Which biaxial strain in the (110) plane gives CaCoNiAs2 (I-4m2) a density of 6.363 g/cm³, to a tolerance of 0.009 g/cm³? Runs with PBEsol in VASP 6.6.1 settle the question. Calculations are available at the following settings only: -2, -1, 0, +1 and +2 %.

The first calculation, at +2 %, yields 6.301 g/cm³. Given that stretching a crystal usually lowers its density, a value that is too low points towards 0 %. The run at that setting gives 6.412 g/cm³. From the last two runs, a linear estimate puts the target at about +0.9 %. At +1 %, the nearest setting to this, the result is 6.363 g/cm³. The result meets the target within the tolerance, and the search stops here, after three runs.